## Identifying a crystal with a given minimum direct gap among films with (010) faces

For 14 films with (010) faces, the minimum direct gap is computed candidate by candidate with PBEsol in VASP until one reaches 0.4 eV within 0.1 eV.

The mean nearest-neighbour distance of the candidates, known from previous calculations, is listed below.

```
candidate        crystal structure    film  mean nearest-neighbour distance (Å)
ZrTiO4(010)                 P2_1/m   5.8 Å                               1.8555
In3SbAsP(010)                 Imm2  10.9 Å                               2.6192
Sr3As4(010)                   Fdd2   8.9 Å                               2.7534
HfTiO4(010)                 P2_1/m   7.7 Å                               1.8520
Li4BrCl3(010)                 C2/m   5.5 Å                               2.4677
GaIn2AsP2(010)                Imm2   6.1 Å                               2.4513
LaSi(010)                     Pnma   4.0 Å                               2.6749
In4SbAsP2(010)                  Cm  10.7 Å                               2.5798
Hf2In2O7(010)                 C2/m  13.5 Å                               1.9824
SiGeO4(010)                     Pc  14.1 Å                               1.6467
GaInTeS2(010)                 Imm2   7.5 Å                               2.4301
CdSb(010)                     Pbca   4.1 Å                               2.7660
MgZnO2(010)                   Pmmn   8.5 Å                               2.1020
Al6Sb3AsP2(010)                 Cm  12.4 Å                               2.4492
```

For films with (010) faces, a smaller minimum direct gap is mostly found together with a larger mean nearest-neighbour distance, according to earlier results. Candidates are chosen accordingly.

Initial candidate: In4SbAsP2(010), with 0.8 eV.

The next candidate, LaSi(010), has a larger mean nearest-neighbour distance of 2.6749 Å, chosen because the last result was too high. Its result is 0.4 eV.

This crystal is therefore identified as the one sought, and no further candidates are examined.